Target: a shear modulus of 46 GPa (within 2 GPa) among 13 crystals that contain indium. Candidates are calculated one at a time with PET-OMat-S using UPET 0.3.1. Earlier calculations give the volume per atom of each candidate, listed below.

| candidate | structure | volume per atom (Å³) |
|---|---|---|
| In6SbAs5 | Cm | 30.788 |
| Y3Sc3InN7 | R3m | 13.093 |
| Zr3Hf2In | P-6m2 | 23.109 |
| Al2InB3Sb5As | P1 | 23.921 |
| AlGa4InP6 | Cm | 21.749 |
| InB2Sb2As | Imm2 | 21.418 |
| Ga3InSb4 | R3m | 31.650 |
| BaInCuH6 | F-43m | 13.151 |
| YGaIn2N4 | Cm | 15.534 |
| Mn3In2Re3C2 | Pmmm | 13.576 |
| AlIn6As2N5 | R3m | 18.380 |
| AlInB6Sb4P4 | Cm | 17.560 |
| Cs2InAuI6 | P4/mmm | 43.161 |

In earlier results for crystals that contain indium, those whose volume per atom is larger mostly have a lower shear modulus. The selection follows this rule, restricted to crystals that contain indium.

Cs2InAuI6 comes first and gives 8 GPa. The next candidate, In6SbAs5, has a smaller volume per atom of 30.788 Å³ and gives 23 GPa. The result falls short of the target. Next is Zr3Hf2In, whose volume per atom is smaller at 23.109 Å³, and it gives 43 GPa. The last two results, joined by a straight line, point to a volume per atom of about 21.957 Å³. Of the remaining crystals, AlGa4InP6 (21.749 Å³) is nearest, with 44 GPa. This crystal is the one sought, and the search ends after four runs.